### Search over pressure for a chosen density of ZrTiN2 (R-3m)

I want the pressure that brings the density of ZrTiN2 (R-3m) to 6.618 g/cm³, within 0.020 g/cm³, and I find it through PBE calculations in Quantum ESPRESSO. Only the following settings can be used for a run: 0, 5, 10 and 20 GPa.

Starting at 5 GPa, I get 6.504 g/cm³. So far the result has been too low. Pressure raises the density, which is why I chose 20 GPa for the next run. The result was 6.831 g/cm³. A linear estimate from the last two runs puts the target near 10.2 GPa, so I run at 10 GPa, the closest setting available. It gives 6.619 g/cm³. This result is close enough to the target of 6.618 g/cm³, and I end the search after three runs.